The question is at which biaxial strain in the (111) plane the strain normal to the plane of Ge7C (P-43m) reaches 0.430 %, within 0.080 %. I answer it with PBEsol calculations in GPAW. I can run the calculations at -1.6, -0.8, +0.8 and +1.6 % and at no other settings.

Starting at −1.6 %, I get a value of 0.812 %.

So far the value comes out too high. I choose −0.8 % next because a crystal that is stretched in a plane usually gets thinner across it, and it gives 0.398 %.

That result is close enough to 0.430 %, and the search ends after two runs.

Interpolating between the runs, exactly 0.430 % would come at about −0.862 %.